## Screening crystals that contain zinc for a given formation energy

The task is to find, among 13 crystals that contain zinc, one with a formation energy within 0.0900 eV/atom of -0.6523 eV/atom. Each candidate requires a separate PET-MAD-S 1.6+D3(BJ) calculation in UPET 0.3.1.

The mean atomic mass of each candidate, known beforehand, is given in the table.

| candidate | structure | mean atomic mass (u) |
|---|---|---|
| MgZnH2F2 | Cmmm | 21.6 |
| ZnCd3S4 | P-43m | 66.4 |
| MgZnCd2F8 | Immm | 38.9 |
| Zn2Cd3Te5 | R3m | 110.6 |
| SrZnH2F2 | Cmmm | 32.2 |
| ZnHg3SeS3 | Pm | 105.3 |
| Zn3Te2S | I-4m2 | 80.6 |
| Mg2Zn3SeS4 | R3m | 45.2 |
| Rb2CaZnF6 | P4/mmm | 39.0 |
| Zn2CdS3 | I-4m2 | 56.6 |
| Zn2Cd4Te5S | P1 | 104.2 |
| MgZnSe2 | P3m1 | 61.9 |
| MgZnTe2 | P-4m2 | 86.2 |

Among crystals that contain zinc, a higher mean atomic mass has in earlier results mostly gone with a higher formation energy. The choice of candidates follows this rule.

Run 1: Zn2CdS3, -0.9782 eV/atom. The result falls short of the target. The next candidate has a higher mean atomic mass: ZnCd3S4 (66.4 u), giving -0.8994 eV/atom. From a straight line through the two latest results, the mean atomic mass sought is about 97.1 u, so Zn2Cd4Te5S, whose mean atomic mass of 104.2 u is nearest among those remaining, is calculated next. It gives -0.5915 eV/atom. With this result the crystal matches the target of -0.6523 eV/atom within the tolerance, and the search stops.